We search 11 crystals that contain titanium for a mean nearest-neighbour distance of 2.37 Å, allowing 0.02 Å. The mean nearest-neighbour distance of each candidate is computed separately with SevenNet-l3i5 in SevenNet. The known mean atomic mass of all candidates is listed in the following table.

```json
[
  {"candidate": "TiFeNi3Pd3", "structure": "P-4m2", "mean atomic mass (u)": 75},
  {"candidate": "TiSiGe", "structure": "C2/c", "mean atomic mass (u)": 50},
  {"candidate": "Ti2MnCdO6", "structure": "R3", "mean atomic mass (u)": 36},
  {"candidate": "TiGeN2", "structure": "R-3m", "mean atomic mass (u)": 37},
  {"candidate": "Ti2FeS4", "structure": "spinel", "mean atomic mass (u)": 40},
  {"candidate": "TiMoSi2", "structure": "Pmn2_1", "mean atomic mass (u)": 50},
  {"candidate": "TiNbV2O8", "structure": "P2/m", "mean atomic mass (u)": 31},
  {"candidate": "Ca3TiP2C", "structure": "P-6m2", "mean atomic mass (u)": 35},
  {"candidate": "Ti2NbCo8W", "structure": "Pmm2", "mean atomic mass (u)": 70},
  {"candidate": "Sr2Ti2P2OF2", "structure": "I4/mmm", "mean atomic mass (u)": 43},
  {"candidate": "ZrTiPb2O6", "structure": "P4/mcc", "mean atomic mass (u)": 65}
]
```

Earlier results for crystals that contain titanium show that those with a higher mean atomic mass mostly have a larger mean nearest-neighbour distance. This guides the choice of candidates.

We begin with Ti2FeS4, which gives 2.31 Å. Since the value is below the target, we turn to TiSiGe, with a higher mean atomic mass of 50 u. It returns 2.58 Å. The straight line through the last two results reaches the target at a mean atomic mass of about 42 u. Next is Sr2Ti2P2OF2, whose mean atomic mass of 43 u is nearest, and the result is 2.38 Å. This is within the tolerance, so this crystal is the one sought.